## Search over biaxial strain in the (100) plane for the density of Ta2O5 (Cmmm)

Target for Ta2O5 (Cmmm): density of 7.402 g/cm³, tolerance 0.020 g/cm³. The setting varied is biaxial strain in the (100) plane. Calculations use r2SCAN+rVV10 in the unnamed code. The available settings are 0, +1.2, +2.4 and +3.6 %, and no others can be run.

The first calculation, at 0 %, returns 7.641 g/cm³.

As stretching a crystal usually lowers its density, a value that is too high calls for a step toward +2.4 %. That run gives 7.409 g/cm³. That meets the target of 7.402 g/cm³ within tolerance. Search closed after two runs.